# What pressure gives MgPbTeSe (P3m1) the volume per atom we want?

The aim is to find the pressure that gives MgPbTeSe (P3m1) a volume per atom of 32.6 Å³, within 0.2 Å³. This is worked out with a series of calculations using PBEsol in VASP. Runs are possible at 0, 1.5, 3 and 4.5 GPa, and at no other settings.

At 3 GPa, the first calculation comes out at 31.5 Å³. With the current value too low, we can use a simple physical fact. Pressure lowers the volume per atom. Following this, the search moves to 0 GPa and obtains 34.3 Å³. A straight line through the last two runs reaches the target at about 1.8 GPa. The nearest available setting is 1.5 GPa, which gives 32.7 Å³. With this result inside the tolerance, the search is complete after three runs.